Using UPET with PET-OMAD-S, 12 crystals of space group P-6 are screened one at a time for a mean nearest-neighbour distance of 2.38 Å, within 0.04 Å. Each candidate's mean atomic mass is available beforehand, as listed here.

| candidate | mean atomic mass (u) |
|---|---|
| Ta2VN3 | 76 |
| Zr3Si3Sb8 | 95 |
| Zr3Si3N8 | 34 |
| Ta3VW2C6 | 86 |
| TaNbMoP3 | 77 |
| Ta2WN3 | 98 |
| TaNbN2 | 75 |
| La3Mg3Ga2Tl | 93 |
| NbV2N3 | 39 |
| Pt6SiGe2 | 149 |
| Nb3B3N8 | 30 |
| Ir6Si2Ge | 142 |

For crystals of space group P-6, earlier results link a higher mean atomic mass to a larger mean nearest-neighbour distance in most cases. The choice of candidates follows that trend.

The first candidate is NbV2N3, and its mean nearest-neighbour distance comes out as 1.95 Å. With the result too low, the search moves to Ta2VN3, whose mean atomic mass is 76 u, a higher value. It yields 2.05 Å. Next, Ta2WN3, picked for its higher mean atomic mass of 98 u because the last value was too low. It returns 2.07 Å. That is too low, so a crystal with a higher mean atomic mass is next: Ir6Si2Ge, with a mean atomic mass of 142 u. It gives 2.40 Å. That matches the target of 2.38 Å, and the search ends after four runs.